## Hf3NbC4 (Pm-3m): setting the mean nearest-neighbour distance by pressure

The task is to find the pressure at which the mean nearest-neighbour distance of Hf3NbC4 (Pm-3m) reaches 2.2852 Å, within 0.0020 Å. We answer this with PET-MAD-S 1.6 calculations in UPET 0.3.1. The settings we are able to run are 0, 4, 8 and 16 GPa, and no others.

The first setting is 0 GPa, which gives 2.2962 Å. A value that is too high has to be corrected, and because pressure usually brings the atoms closer together, the correction means going to 4 GPa. That run gives 2.2841 Å. This value is close enough to the target, and we stop after two runs. For the record, interpolation between runs gives about 3.64 GPa for exactly 2.2852 Å.